A target maximum zone-centre phonon frequency without LO shift among crystals of space group Cm that contain selenium

Among 16 crystals of space group Cm that contain selenium, we look for one with a maximum zone-centre phonon frequency without LO shift of 244.3 cm⁻¹, within 8.0 cm⁻¹. The maximum zone-centre phonon frequency without LO shift is calculated for one candidate at a time with Stillinger-Weber in LAMMPS 22 Jul 2025.

The table below gives the volume per atom for each candidate, taken from earlier calculations.

```
candidate    volume per atom (Å³)
Cd6HgTe6Se                  32.98
Zn4Te2SeS                   24.86
Zn5HgSe2S4                  21.77
Cd4Te2SeS                   29.93
Zn4TeSe3                    24.30
Hg4Te2SeS                   29.93
Cd6Te3SeS2                  29.64
Zn3HgTe2SeS                 26.03
Zn2Cd2TeSe3                 26.53
HgCdSe2                     27.91
ZnCdHg4Se6                  27.11
Zn3HgSe2S2                  22.63
CdHg2Se3                    28.00
Zn2Cd3HgSe6                 26.02
Hg2SeS                      26.58
Cd5SeS4                     25.38
```

For crystals of space group Cm that contain selenium, earlier results suggest a useful rule: where the volume per atom is larger, the maximum zone-centre phonon frequency without LO shift is mostly lower. This helps decide which candidate to try.

First in line is Zn4TeSe3, with a result of 326.8 cm⁻¹. To bring the value down toward the target, we take HgCdSe2, with a larger volume per atom of 27.91 Å³. Its result is 245.9 cm⁻¹. That result lies within the tolerance, which makes this crystal the one being sought. The search ends after two runs.